The question: at which pressure does the change in volume per atom of Lu2Si2O7 (C2/m) reach −4.8 %, within 0.3 %? Calculations with PBE0-1/3 in the unnamed plane-wave code answer it. Only the settings 4, 8, 12 and 16 GPa are open to us.

The starting point is 12 GPa. There the value is −6.8 %. The value lies below the target. One point does not fix the direction. So we try 4 GPa next, which gives −2.4 %. Draw a straight line through the last two results. It meets the target near 8.4 GPa. We run the nearest setting, 8 GPa, and get −4.6 %. That result is close enough to the target of −4.8 %. The search stops here.